**Target lattice parameter c for Al3Ga2InN6 (Cm) and the pressure that gets there**

For Al3Ga2InN6 (Cm), at which pressure does the lattice parameter c come to 7.56 Å within 0.02 Å? This is settled by PBE calculations in VASP. Only 0, 4, 8 and 16 GPa are on offer as run settings.

We begin at 0 GPa, which gives 7.70 Å. 8 GPa was chosen next because pressure usually shortens the lattice parameters and the last value was too high. It comes out at 7.59 Å. Right direction, too short a step. Moving on to 16 GPa gives 7.50 Å. Search ends without a match. The target of 7.56 Å falls between the results for 8 GPa and 16 GPa, adjacent settings, and both miss by more than the tolerance. Best available: 8 GPa, giving 7.59 Å. Linear interpolation puts the target at roughly 10.7 GPa.